A screen of crystals that contain titanium by effective hole mass

Which of 13 crystals that contain titanium has an effective hole mass of 0.790 mₑ, within 0.050 mₑ? The effective hole mass is calculated for one candidate at a time, with GLLB-SC in GPAW. Before these calculations, all structures were relaxed with PBE+D3(BJ).

The minimum direct gap of each candidate is known from earlier calculations and is listed below.

```
candidate,structure,minimum direct gap (eV)
TiSn4S10,P-3m1,1.307
Zr2TiSe3S3,R3,1.235
TiPtS4,P2/m,0.808
ZrTiSn2S8,P2,0.960
ZrHf2TiS8,P2/m,1.016
Hf2TiSe3S3,P3m1,0.729
ZrTiS4,P3m1,1.105
Zr3TiSe4S4,P3m1,0.805
Ti2CO2,I-4m2,1.941
TiBr2F2,Cmmm,1.871
TiSnS4,P3m1,1.301
TiSnSe2S2,P3m1,0.789
TiSn2SeS5,P3m1,0.793
```

Among crystals that contain titanium, a larger minimum direct gap mostly goes with a larger effective hole mass, according to earlier results. The search uses this to choose the next candidate.

First in line is TiSnSe2S2, with a calculated value of 0.258 mₑ.

Since the value is too low, we turn to ZrTiS4, with a larger minimum direct gap of 1.105 eV. The result is 0.677 mₑ.

Next comes Zr2TiSe3S3, whose minimum direct gap of 1.235 eV is closest to the linear estimate of 1.190 eV. Its result is 0.301 mₑ.

The rule of thumb did not hold for Zr2TiSe3S3, whose result lies further from the target. The minimum direct gap alone does not decide the outcome, and the search continues. Since the value is too low, we turn to TiSn4S10, with a larger minimum direct gap of 1.307 eV. The result is 1.532 mₑ.

The result lies above the target. The next candidate therefore has a smaller minimum direct gap: TiSnS4, at 1.301 eV, which gives 0.818 mₑ.

This is the crystal that was sought, and no further candidates need to be checked.